# Finding the right pressure for a target volume per atom in CdSe (wurtzite)

For CdSe (wurtzite), I searched for the pressure that sets its volume per atom to 26.114 Å³, within 0.200 Å³, using r2SCAN+D4 in VASP. The settings available to me were limited to 0, 2, 4, 6 and 8 GPa.

I began with 2 GPa, which gives 27.689 Å³.

So far the value was too high. It is well established that pressure lowers the volume per atom, so the next setting to try was 6 GPa, and it gave 26.159 Å³.

That result lies within the tolerance, so two runs were all it took.